Locating a crystal with a chosen ionisation energy among films that contain nitrogen

The question is which of 12 films that contain nitrogen has an ionisation energy of 6.105 eV, within 0.100 eV. We calculate the ionisation energy for one candidate at a time, with HSE06 in VASP. We took the crystal structures from an earlier relaxation with PBEsol. The following table gives, for each candidate, the band gap as found in earlier calculations.

| candidate | crystal structure | film | band gap (eV) |
|---|---|---|---|
| MgSnN2(11-20) | R3m | 3.4 Å | 2.237 |
| YAlN2(11-20) | R-3m | 9.6 Å | 2.426 |
| Si3N4(0001) | P6_3/m | 7.3 Å | 3.215 |
| BaHfN2(11-20) | R3m | 5.5 Å | 0.983 |
| NaSnN(11-20) | P6_3mc | 5.0 Å | 1.005 |
| ScAlInN3(001) | – | 10 Å, Al at the surface | 0.975 |
| CdCN2(110) | I-42d | 10.3 Å | 3.493 |
| B2PN(11-20) | R3m | 8.7 Å | 1.095 |
| ScGaN2(11-20) | R3m | 9.9 Å | 2.733 |
| Li4NF(001) | I4_1/a | 7.4 Å | 1.563 |
| Ga4AsPN2(11-20) | – | 7 Å, P at the surface | 1.349 |
| TiSiN2O(010) | Cc | 5.8 Å | 3.140 |

Among films that contain nitrogen, a larger band gap mostly goes with a higher ionisation energy, as earlier results show. We use this to choose which candidate to calculate.

1. The first calculation, for BaHfN2(11-20), gives 3.254 eV.
2. Too low. The next candidate should have a larger band gap, so we take TiSiN2O(010), whose band gap is 3.140 eV. Result: 6.069 eV.

This value matches the target of 6.105 eV, so the crystal is the one sought, and we stop here.